The minimum direct gap across crystals that contain magnesium and how to hit a target

Using GPAW with HSE06@PBE, we calculate the minimum direct gap of 13 crystals that contain magnesium one at a time until one comes within 0.200 eV of 1.637 eV. We used crystal structures relaxed earlier with PBEsol. For guidance, the table below gives the known mean atomic mass of every candidate.

```
candidate	mean atomic mass (u)
Mg3Al2N4 (C2/c)	20.32
MgZnTe2 (R3m)	86.22
Mg2ZnCdS4 (Cm)	44.33
BaMgC2O6 (R-3m)	28.17
MgAs2O6 (P4_2/mnm)	30.02
Mg2Ag2CS (P4mm)	51.40
Mg3Zn2CdSe6 (P3m1)	65.83
MgZnSi2O6 (Cm)	24.18
Mg2GeS2O2 (Cm)	31.05
MgCd5TeSe5 (Cm)	92.40
MgZn5S6 (P3m1)	45.30
MgCd2Te2Se (P3m1)	97.22
MgAlInO4 (Imma)	32.87
```

Earlier work on crystals that contain magnesium suggests a helpful rule for them: where the mean atomic mass is higher, the minimum direct gap is mostly smaller. This guides the choice. Starting with MgZnSi2O6, the calculation gives 5.607 eV. The last result is too high, which points to a crystal with a higher mean atomic mass. For MgZnTe2, with 86.22 u, we get 2.195 eV. A linear estimate through the two most recent results gives a mean atomic mass of about 96.37 u. Of the candidates still available, MgCd2Te2Se lies nearest at 97.22 u, and its result is 1.630 eV. That makes it the crystal the search was after, and it ends after three runs.